# Tuning the volume per atom of LuMn6Sn6 (P6/mmm) by means of the biaxial strain in the (0001) plane

For LuMn6Sn6 (P6/mmm), we look for the biaxial strain in the (0001) plane giving a volume per atom of 17.86 Å³, accepting results within 0.05 Å³. The calculations use MACE-MPA-0 in MACE. The workflow supports runs at the following settings only: -1, 0, +1 and +2 %.

A first calculation at +1 % returns 18.53 Å³. Because stretching a crystal usually gives it more volume and the current value is too high, the workflow selects 0 % as the next setting. It returns 18.21 Å³. A linear estimate from the last two results puts the target at roughly -1.1 %, so the next run is at -1 %. It gives 17.89 Å³. With this value inside the tolerance, the workflow finishes.